# The formation energy we want: a search through crystals that contain zinc

Which of 9 crystals that contain zinc has a formation energy of -0.77 eV/atom, to within 0.02 eV/atom? I answer it with PBEsol in SIESTA, one candidate after another. Here is the mean nearest-neighbour distance for each candidate, as known from earlier calculations.

```
candidate,structure,mean nearest-neighbour distance (Å)
MgZnNF,P-6m2,2.0324
NaZn4As3,P4/mmm,2.6297
Zn4Se3S,Pm,2.3763
MgZn2CdTe4,Pm,2.6718
Zn2CdHg2S5,Imm2,2.4104
ZnPd,P4/mmm,2.6265
ZnCd6Hg3Te8Se2,C2,2.7093
ZnCoRuSi,F-43m,2.4851
Zn3CdS4,P-43m,2.3685
```

The choice follows a trend from earlier results for crystals that contain zinc: a larger mean nearest-neighbour distance mostly comes with a higher formation energy.

For Zn2CdHg2S5, the first candidate, the formation energy comes out at -0.57 eV/atom. Too high, so I move to a smaller mean nearest-neighbour distance. Zn3CdS4 has 2.3685 Å and comes out at -0.77 eV/atom. This lies within the tolerance, so the search ends with this crystal after two runs.